At which pressure does the lattice parameter a of ZrTiO4 (R-3m) reach 3.5177 Å, within 0.0020 Å? We answer this with calculations using PBE in CP2K. For this question, the set of allowed settings is fixed: 0, 3, 6 and 9 GPa.

The first run, at 6 GPa, gives 3.5307 Å. The next run uses 9 GPa and gives 3.5179 Å. This choice follows from two facts: the value so far is too high, and pressure usually shortens the lattice parameters. This is within the tolerance, so the search ends.